This entry determines, by r2SCAN calculations in VASP 6.6.1, the biaxial strain in the (001) plane at which SrWO4 (I4_1/a) attains a minimum direct gap of 4.925 eV within 0.007 eV. I can only run calculations at the following settings: -4.5, -3, -1.5 and 0 %.

The run at 0 % comes first and gives 4.845 eV.

I began at an extreme setting, and the value came out too low. That leaves the settings on a single side, and of these I take -1.5 % next. The result is 4.877 eV.

I keep going the same way, to -3 %, since the last step did not go far enough. It yields 4.922 eV.

This meets the target of 4.925 eV within the tolerance, so no further run is needed.